Which of 12 crystals that contain tin has a Young's modulus of 235.16 GPa, within 7.00 GPa? The Young's modulus is calculated with PET-OMAD-S in UPET 0.3.1, one candidate at a time. The candidates and their volumes per atom, as obtained in earlier calculations:

| candidate | structure | volume per atom (Å³) |
|---|---|---|
| Na2Mg5Sn3 | I4/mmm | 25.374 |
| SnSiO4 | I4_1/amd | 10.672 |
| Zn3Pt4Sn3 | P2/m | 18.055 |
| SiSnC | Cm | 16.581 |
| Li4AlAgSn2 | C2/m | 18.984 |
| Sn4PbS5 | I4/mmm | 24.040 |
| Si3GeSnC3 | R3m | 13.935 |
| WMo2Sn6 | C222 | 19.087 |
| Mg4GeSn | P4/mmm | 23.463 |
| ZrSnSe4 | I-4 | 30.303 |
| Cd3SnS4 | Pm-3m | 20.484 |
| Mg4SiGe2SnN8 | P1 | 12.006 |

The volume per atom serves as a guide here, since earlier results for crystals that contain tin show that a larger volume per atom mostly comes with a lower Young's modulus.

Si3GeSnC3 comes first and gives 198.40 GPa.

The result is below the target. We move to a smaller volume per atom and take SnSiO4 (10.672 Å³), which gives 236.82 GPa.

Done: SnSiO4, with 236.82 GPa.